### Searching crystals that contain indium for a target volume per atom

In this example we had 13 crystals that contain indium and wanted to find one with a volume per atom of 24.4 Å³, within 0.6 Å³. We calculated the volume per atom with r2SCAN in the unnamed code, one candidate at a time.

Before starting, we collected the known mean atomic mass of each candidate in a table.

| candidate | structure | mean atomic mass (u) |
|---|---|---|
| Ga2In2Sb3As | Cm | 101.2 |
| In2BiAs | I-42d | 128.4 |
| InAu5 | R32 | 183.3 |
| In4SbAs2P | P3m1 | 95.2 |
| Ga2In2Te5S | Cm | 103.9 |
| YSc4InN6 | Cm | 39.0 |
| Y3Sc2InAs6 | P3m1 | 76.7 |
| Al3InAs4 | Amm2 | 61.9 |
| LiInTe2 | I-42d | 94.2 |
| Ga4In4AsP7 | Pm | 64.4 |
| In2Ag2SeS3 | C2 | 77.6 |
| MnGaInTe4 | I-4 | 107.1 |
| InBiF4 | Cmmm | 66.6 |

Among crystals that contain indium, a higher mean atomic mass had mostly gone together with a larger volume per atom in earlier results. This pattern helped us decide which candidate to try. The first candidate was Ga2In2Te5S, and its volume per atom came out as 33.0 Å³. The result was above the target. We therefore picked Al3InAs4, with a lower mean atomic mass of 61.9 u, and got 24.2 Å³. Its result fell within the tolerance of the target, and we ended the search after two runs.